## Finding the biaxial strain in the (111) plane that gives Ta (bcc) a chosen density

At what biaxial strain in the (111) plane does the density of Ta (bcc) reach 16.715 g/cm³, to within 0.010 g/cm³? We answer this with HSE06 calculations in the unnamed code. Calculations are available only at -0.5, 0, +0.5 and +1 %, so the answer has to be one of these settings.

Starting at +1 %, we find 16.480 g/cm³.

Because stretching a crystal usually lowers its density and the current value is too low, the search moves to +0.5 %. The result there is 16.567 g/cm³.

A linear estimate based on the last two results gives about -0.35 %. The closest setting available is -0.5 %, and there the result is 16.711 g/cm³.

We stop here, since 16.711 g/cm³ at -0.5 % lies within the tolerance. This took three runs.